The aim is to find the biaxial strain in its plane at which Mo2TeS3 (single layer) has an effective electron mass of 0.421 mₑ, to within 0.010 mₑ. Calculations were performed with GLLB-SC using GPAW 26.7.0. The geometries used here were obtained from an earlier relaxation with r2SCAN. Results exist for the settings -1.5, 0, +1.5 and +3 % only. Intermediate settings were not computed.

A first calculation at 0 % gives 0.468 mₑ.

The value is higher than required. A second run, at -1.5 %, is needed to see which way it changes, and it gives 0.731 mₑ.

The last step moved away from the target, so the next run is made on the other side, at +1.5 %. It gives 0.425 mₑ.

With this result the target of 0.421 mₑ is met within the tolerance, and the search ends.

The runs described above are listed in the table below in the order in which they were carried out.

| strain (%) | electron mass (mₑ) |
|---|---|
| 0 | 0.468 |
| -1.5 | 0.731 |
| 1.5 | 0.425 |